At what biaxial strain in the (001) plane does the in-plane stress of Ni3Cu3Sn2 (Pmm2) come to 2.0 GPa, within 0.2 GPa? This is answered by calculations with PBEsol, carried out in SIESTA. Calculations exist at -1, -0.5, +0.5 and +1 %. Settings in between were not run.

Starting at +0.5 %, the calculation gives 1.0 GPa. So far the value is too low. It is known that more stretching needs more tensile stress. This points to +1 % as the next setting, and the run there gives 2.0 GPa. This is within the tolerance, and the search ends after two runs.